The question is this. At which biaxial strain in the (010) plane does the strain normal to the plane of BaAg2GeSe3S (Cm) reach -0.558 %, within 0.100 %? We answer it with calculations using r2SCAN in VASP 6.6.1. The available settings are limited to -1.5, -0.75, +0.75 and +1.5 %. Other settings cannot be computed.

The first run, at -0.75 %, gives 0.620 %. Here the result is too high. Since a crystal that is stretched in a plane usually gets thinner across it, we can tell where to look rather than guess. The next run uses +1.5 %, and it yields -1.193 %.

Following the straight line through the last two runs leads to about +0.71 %. So the next run is at +0.75 %, which yields -0.602 %. This meets the target of -0.558 % within the tolerance. The search took three runs.